# The pressure at which Al3AsP2 (P3m1) reaches a target lattice parameter a

For Al3AsP2 (P3m1), we search for the pressure that brings the lattice parameter a to 3.9178 Å. A result within 0.0030 Å counts as a match. The method is PET-MAD-S 1.6, and the program is UPET. Only the following settings are possible for the runs: 0, 1, 2 and 4 GPa.

We begin with a run at 2 GPa. It gives 3.8862 Å.

The value so far is too low. We know that pressure usually shortens the lattice parameters. So the next run used 0 GPa. It gave 3.9192 Å.

This is within the tolerance, and the search is finished.

To reach exactly 3.9178 Å, interpolation between the runs suggests a setting of about 0.08 GPa.